### Looking through crystals that contain titanium for the right formation energy

Which of 11 crystals that contain titanium has a formation energy of -1.46 eV/atom, to within 0.10 eV/atom? We calculate the formation energy for one candidate at a time, using LDA in VASP. Here is the volume per atom of each candidate, as found in earlier calculations.

```
candidate          volume per atom (Å³)
Ti3Cu2Ru (Pmmn)                  13.638
TiVCrN3 (P3m1)                    8.468
TiMoCN (P3m1)                     9.569
MgTiSnO5 (Cmc2_1)                11.935
TiGaNi (P-62m)                   13.040
TiNb2CoCu6 (P4mm)                12.592
TiVCrN3 (P-3m1)                   8.520
TiTaAl4 (P2/m)                   15.340
LiHfTiBiO6 (R3)                  11.758
Ti2Cr2SiC3 (P3m1)                10.038
TiVSi2Ge2 (F222)                 13.676
```

A helpful pattern from earlier results on crystals that contain titanium is that a larger volume per atom usually comes with a higher formation energy. We follow it when choosing.

We start with Ti3Cu2Ru, whose formation energy comes out as -0.19 eV/atom.

Since the value is too high, we look for a smaller volume per atom. Ti2Cr2SiC3 has 10.038 Å³, and its result is -0.46 eV/atom.

The result is above the target, so the next candidate should have a smaller volume per atom. We choose TiVCrN3 (P3m1), with 8.468 Å³, and get -1.43 eV/atom.

The result is near enough to -1.46 eV/atom, and this crystal is the one we wanted.